Finding the right biaxial strain in the (001) plane for the in-plane stress of ScAg (CsCl type)

This search looks for the biaxial strain in the (001) plane that gives ScAg (CsCl type) an in-plane stress of 0.8 GPa, within 0.1 GPa. Each run is a calculation with PBEsol in SIESTA. The calculations could be run only at -1, -0.5, +0.5 and +1 %.

At -1 %, the first calculation yields -0.8 GPa. So far the value is too low. Physics tells us that more stretching needs more tensile stress. That points the search toward -0.5 %. The run there gives -0.4 GPa. A linear estimate from the last two runs puts the target near +1.00 %. We run at +1 %, the nearest setting. The result is 0.8 GPa. It lies within the tolerance of the target. No further run is needed.